## Searching crystals that contain niobium for a target mean nearest-neighbour distance

Target: a mean nearest-neighbour distance of 2.73 Å, within 0.03 Å. Candidates: 12 crystals that contain niobium. I calculate them one by one with AM05, in VASP. Known mean atomic mass for all candidates:

\begin{tabular}{lrr}
\hline
candidate & structure & mean atomic mass (u) \\
\hline
Ti2TaNbRu4 & Pmmm & 96.73 \\
Nb2PC & P6\_3/mmc & 57.20 \\
NbGaPb2O6 & Amm2 & 67.30 \\
NbInO4 & P-4m2 & 45.29 \\
Nb2SbC & P6\_3/mmc & 79.90 \\
TaNb & P4/mmm & 136.93 \\
NbW3 & Fm-3m & 161.11 \\
Nb2WCN2 & Amm2 & 68.28 \\
NbSnPb2O6 & P4/mmm & 72.20 \\
Ta3NbC4 & I4/mmm & 85.47 \\
KNbO3 & cubic perovskite & 36.00 \\
TaNbSe8 & P422 & 90.56 \\
\hline
\end{tabular}

I rely on a trend seen in earlier results for crystals that contain niobium: a higher mean atomic mass usually means a larger mean nearest-neighbour distance.

1. NbSnPb2O6 comes first. It gives 2.19 Å.
2. That is below the target. Next is TaNb, with a higher mean atomic mass of 136.93 u. Result: 2.74 Å.

This crystal meets the target. Done after two runs.